Control of the density of MnSi (P2_13) by the strain along [111] under uniaxial stress

For MnSi (P2_13), the strain along [111] under uniaxial stress is sought at which the density comes to 6.29 g/cm³ within 0.01 g/cm³. The runs use LDA in VASP 6.6.1. Calculations are available only at the following settings: -1.6, -0.8, 0, +0.8 and +1.6 %.

The search begins at 0 %, with a result of 6.32 g/cm³. The value so far is too high. Since stretching a crystal usually lowers its density, the next run uses +0.8 %, which gives 6.29 g/cm³. The target of 6.29 g/cm³ is thus met within the tolerance, and the search stops here.